# Picking a crystal by its band gap from films with (110) faces that contain oxygen

To find which of 9 films with (110) faces that contain oxygen has a band gap of 2.672 eV, within 0.100 eV, we run PBE calculations in Quantum ESPRESSO on one candidate at a time. From earlier calculations we already know the mean nearest-neighbour distance for each candidate:

| candidate | crystal structure | film | mean nearest-neighbour distance (Å) |
|---|---|---|---|
| Si5S8O2(110) | – | 10 Å, O at the surface | 1.9812 |
| Ga2O3(110) | C2/m | 9.0 Å | 1.8579 |
| NaAgO(110) | half-Heusler | 10.1 Å | 2.2676 |
| LiInO(110) | P4/mmm | 10.7 Å | 2.1130 |
| V2Mn2O7(110) | C2/m | 5.1 Å | 1.7910 |
| NbBO4(110) | I4_1/amd | 6.7 Å | 1.5792 |
| Na2SeO(110) | P4/mmm | 6.2 Å | 2.5209 |
| ZnO(110) | rock salt | 10.7 Å | 2.0947 |
| SnSiO4(110) | C222_1 | 5.3 Å | 1.7116 |

Earlier results for films with (110) faces that contain oxygen show that those with a larger mean nearest-neighbour distance mostly have a smaller band gap. We use this to guide the choice. Starting with ZnO(110), we get a band gap of 0.000 eV. This lies below the target. A crystal with a smaller mean nearest-neighbour distance comes next, namely NbBO4(110) (1.5792 Å), and the result is 2.694 eV. This crystal meets the target within the tolerance, and the search ends after two runs.